Which of these 12 crystals of space group C2/m has a minimum direct gap of 6.74 eV, within 0.20 eV? I answered this with HSE06@PBE calculations in GPAW, one candidate after another. The crystal structures were relaxed beforehand with PBEsol, not with the method used here. For each candidate the table gives the known mean atomic mass.

| candidate | mean atomic mass (u) |
|---|---|
| GeSn3O8 | 46.4 |
| Pb2OF5 | 65.7 |
| Mg5ZnS6 | 31.6 |
| Na2CaSnO4 | 33.6 |
| Cd4SiSnO8 | 51.7 |
| LiZr2BiO6 | 49.4 |
| Pb7Te2S5 | 133.3 |
| Y2Si2O7 | 31.5 |
| Zr2N2O | 45.3 |
| Zn3As2S2Cl8 | 46.2 |
| Li2YBiS4 | 55.0 |
| Lu2AlGaO6 | 54.3 |

I rely on a trend seen in earlier results for crystals of space group C2/m: those with a higher mean atomic mass mostly have a smaller minimum direct gap. I start with Cd4SiSnO8, which gives 1.81 eV. Too low, so I move to a lower mean atomic mass and pick Y2Si2O7 (31.5 u). The result is 6.69 eV. This crystal meets the target within the tolerance, and I stopped after two runs.